Locating a required effective hole mass among crystals of space group I4/mmm

Target: an effective hole mass of 1.343 mₑ ± 0.050 mₑ. Candidates: 9 crystals of space group I4/mmm. Method: r2SCAN, VASP, one candidate per run. The candidates and their band gap, as obtained in earlier calculations, are set out below.

```
candidate      band gap (eV)
In2Pb3O6                1.62
Cs2Pb2I5Br              1.73
CaS2                    1.55
K2La2Si3O10             3.30
Y7ScIn4N12              0.54
CaO2                    3.48
Ca2SnO4                 3.67
CaSe2                   0.59
Cs2GeSnBr2Cl4           0.68
```

The choice is guided by earlier results for crystals of space group I4/mmm: in most of them, a larger band gap is accompanied by a larger effective hole mass. Y7ScIn4N12 is calculated first, giving an effective hole mass of 0.361 mₑ. The result falls short of the target. The next candidate therefore has a larger band gap: In2Pb3O6 (1.62 eV), which gives 1.381 mₑ. The crystal sought has thus been found, and the search is complete.